Which of 10 crystals that contain zinc had a minimum direct gap of 2.472 eV, within 0.060 eV? To find out, we calculated the minimum direct gap of one candidate at a time, using rev-vdW-DF2 in VASP. The structures used here came from an earlier relaxation with PBEsol. The table below lists the mean atomic mass of each candidate, which was already known before the search.

| candidate | mean atomic mass (u) |
|---|---|
| ZnS (R3m) | 48.7 |
| MgZn3O4 (P4/mmm) | 35.6 |
| Zn6CdO7 (R3m) | 44.0 |
| ZnS (P6_3mc) | 48.7 |
| ZnS (NiAs type) | 48.7 |
| ZnPbS2 (R3m) | 84.2 |
| BaZnF4 (R-3m) | 46.5 |
| Zn4SiSnO8 (I-4) | 38.3 |
| ZnTe (P6_3mc) | 96.5 |
| Zn4SiGeO8 (I-4) | 35.0 |

Our choice was guided by earlier results for crystals that contain zinc. In those, a higher mean atomic mass had mostly come with a smaller minimum direct gap.

Our first calculation was for ZnS (P6_3mc), which gave 2.144 eV.

Since the value was too low, the next candidate needed a lower mean atomic mass. We took Zn6CdO7 (44.0 u), which gave 0.196 eV.

Against the rule of thumb, Zn6CdO7 took us further from the target. This showed that the mean atomic mass alone did not decide the result, and the search went on. We were below the target. Following the rule of thumb, we tried Zn4SiGeO8, whose mean atomic mass of 35.0 u is lower. The result was 2.487 eV.

That was close enough: Zn4SiGeO8 gave 2.487 eV. We needed three runs to find it.